# Minimum direct gap of YGaN2 (P3m1) as a function of biaxial strain in the (0001) plane

The question addressed here is which biaxial strain in the (0001) plane gives YGaN2 (P3m1) a minimum direct gap of 0.6 eV, with a tolerance of 0.1 eV. The answer is obtained from PBEsol calculations in the unnamed plane-wave code. The set of admissible settings is restricted to -2.4, -1.2, 0, +1.2 and +2.4 %.

A first calculation is carried out at 0 %. It gives 1.1 eV.
The result lies above the target. To establish which way the value moves, a further run is made at -2.4 %. It yields 1.6 eV.
A linear estimate based on the last two results places the target near +2.4 %. The run is made at the closest available setting, +2.4 %, and yields 0.6 eV.
The result matches the target within the tolerance, and the workflow stops after three runs.